To locate the strain along a shortest lattice vector under uniaxial stress giving a band gap of 0.473 eV (within 0.009 eV) for ZrPtSe2S2 (single layer), a series of GFN1-xTB calculations was run in tblite. The grid of settings comprised 0, +1.5, +3 and +4.5 % only.

The initial setting was 0 %, giving 0.550 eV. Since the result from the extreme setting used first was too high, all remaining candidates lay on one side of it. The run with +1.5 % followed and yielded 0.530 eV. The straight line through the previous two runs crossed the target at about +5.8 %. At +4.5 %, the setting nearest to this, the value was 0.453 eV. The target was bracketed by +1.5 % and +4.5 %, and a run at +3 % in between gave 0.497 eV. Although the target of 0.473 eV fell between the results of the adjacent settings +3 % and +4.5 %, neither was within the tolerance. The nearest result was 0.453 eV, obtained with +4.5 %. Interpolating linearly gave an estimate of about +3.8 % for the target.